# Progress report: pressure and the lattice parameter a of Hf3Se5S (P3m1)

I am looking for the pressure at which the lattice parameter a of Hf3Se5S (P3m1) comes to 3.6689 Å (within 0.0040 Å), using PBE+D3(BJ) in GPAW. I have set up calculations at 0, 1, 2 and 4 GPa only. Settings between these values are not possible.

At 0 GPa I get 3.6983 Å.

The value so far was too high. Since pressure usually shortens the lattice parameters, I moved to 2 GPa, on the side this points to, and obtained 3.6609 Å.

The runs at 0 GPa and 2 GPa lie on either side of the target. At 1 GPa, between the two, I get 3.6789 Å.

The results for 1 GPa and 2 GPa, two neighbouring settings, bracket the target of 3.6689 Å, but both are outside the tolerance, so the search ends without a match. My closest result is 3.6609 Å, for 2 GPa. A straight line between the two results meets the target at about 1.6 GPa.